Choice of pressure to reach a specified lattice parameter b for MgZnPbS3 (Imm2)

Using MACE with MACE-MPA-0+D3(BJ), a series of runs is made to locate the pressure at which the lattice parameter b of MgZnPbS3 (Imm2) matches 5.39 Å to within 0.01 Å. Only the settings 0, 2, 4 and 6 GPa are available for these runs.

The first run, at 0 GPa, gives 5.53 Å. The value so far is too high. Since pressure usually shortens the lattice parameters, the next setting lies on the side this indicates, and 2 GPa gives 5.47 Å. On a linear estimate from the two most recent runs, the target lies near 4.7 GPa. A run at 4 GPa, the nearest available setting, gives 5.42 Å. Fitting a straight line to the last two results puts the target at roughly 5.2 GPa. The closest setting that can be used is 6 GPa, and it gives 5.37 Å. None of the available settings gives a result within tolerance. The nearest is 6 GPa, at 5.37 Å. The target, 5.39 Å, lies between the results for the neighbouring settings 4 GPa and 6 GPa, and a straight line between these reaches it at about 5.2 GPa.